The question is which share of Ga replaced by In gives GaSb (zinc blende) a mean nearest-neighbour distance of 2.712 Å, allowing a deviation of 0.009 Å. I answer it with VASP 6.6.1, at the PBEsol level. Only the settings 0, 25, 50, 75 and 100 % are open to calculation.

I start at 25 % and obtain 2.679 Å. Too low. To find the direction I need a second point, and at 75 % I obtain 2.732 Å. A straight line through the last two runs reaches the target at about 56 %. The nearest setting available is 50 %, which gives 2.707 Å. The result falls inside the tolerance, and I stop the search at this point.